The strain along [110] under uniaxial stress at which the density of Hf2SiSnO8 (I-4m2) attains 7.343 g/cm³, to within 0.004 g/cm³, is to be determined. For this purpose, calculations are carried out with r2SCAN using the unnamed code. The settings open to calculation are restricted to -2.4, -1.2, 0, +1.2 and +2.4 %.

The search is begun at +1.2 %, where 7.300 g/cm³ is obtained. Because the current result is too low and stretching a crystal usually lowers its density, the search proceeds to 0 %. The value found there is 7.322 g/cm³. From a straight line through the two most recent results, the target is expected at about -1.1 %. At -1.2 %, the closest setting available, 7.344 g/cm³ is obtained. This is within the tolerance, and the search ends.